Among crystals of four elements, one with the right formation energy

The search covers 9 crystals of four elements, looking for one with a formation energy of -2.827 eV/atom, within 0.080 eV/atom. Each candidate is calculated separately with PBEsol in VASP 6.6.1. What is known in advance is the mean atomic mass of each candidate, given in the following table.

| candidate | structure | mean atomic mass (u) |
|---|---|---|
| GaInSbAs | Pmn2_1 | 95.31 |
| Ti2TaPdSi4 | Pmmm | 61.93 |
| CoNi2AuSn4 | P2/m | 106.02 |
| Al2In4As3N3 | Pmm2 | 65.00 |
| AlFe2Co4Si | P4/nmm | 50.31 |
| Sr6BiSbN2 | Fm-3m | 88.45 |
| CaTi2PbO6 | P4/mmm | 43.90 |
| CuAgPtSn | F-43m | 121.30 |
| Sr2FeSnO6 | P4/mmm | 44.58 |

A pattern from earlier results for crystals of four elements helps here: those whose mean atomic mass is higher mostly have a formation energy that is higher. First up is Sr2FeSnO6, which gives -2.172 eV/atom. The value is above the target, so the next choice is CaTi2PbO6, with a lower mean atomic mass of 43.90 u, and it gives -2.810 eV/atom. That matches the target of -2.827 eV/atom within the tolerance, so the search ends with this crystal.